## Finding the biaxial strain in the (110) plane that gives RbCl (CsCl type) a wanted electronic permittivity

The question here concerns RbCl (CsCl type): what biaxial strain in the (110) plane brings its electronic permittivity to 2.71, give or take 0.01? Calculations with PBEsol, carried out in Quantum ESPRESSO 7.5, provide the answer. A run is possible at each of -2.4, -1.2, 0, +1.2 and +2.4 %, and these are the only settings we can use.

A first calculation at 0 % returns 2.76.

Because the value exceeds the target and one point alone does not reveal the trend, we add a run at +2.4 %, which yields 2.71. Since this is within the tolerance, no further runs are needed, and the search ends after two runs.